## Determination of the biaxial strain in the (001) plane at which Fe2CoPt (Pmm2) attains a prescribed density

The task is to find the biaxial strain in the (001) plane at which the density of Fe2CoPt (Pmm2) reaches 11.79 g/cm³, within 0.01 g/cm³. This is answered by calculations with PBE in Quantum ESPRESSO 7.5. A run may be performed at each of the settings -0.8, 0, +0.8 and +1.6 %, but at no other setting.

At 0 %, the first calculation yields 11.91 g/cm³. The result so far is too high, and since stretching a crystal usually lowers its density, the setting +1.6 % is the appropriate next step. It gives 11.78 g/cm³. This result is acceptable within the tolerance, which ends the search. An interpolation between the runs places the exact value of 11.79 g/cm³ at about +1.477 %.